Here the aim is to adjust the share of Ni replaced by Rh until the mean nearest-neighbour distance of YNi5 (P6/mmm) comes within 0.01 Å of 2.59 Å. Each run is a calculation with PBE in CP2K. In the present case, a calculation can be run at 0, 60, 80 and 100 % only.

A first calculation is made at 100 %. The result is 2.69 Å. Since the first run sat at the edge of the available settings and its value was too high, the remaining settings all lie on one side. Of these, 60 % is tried next and gives 2.58 Å.

The value agrees with the target of 2.59 Å within the tolerance, which concludes the search after two runs. An interpolation between the runs suggests that the value of exactly 2.59 Å corresponds to roughly 63.6 %.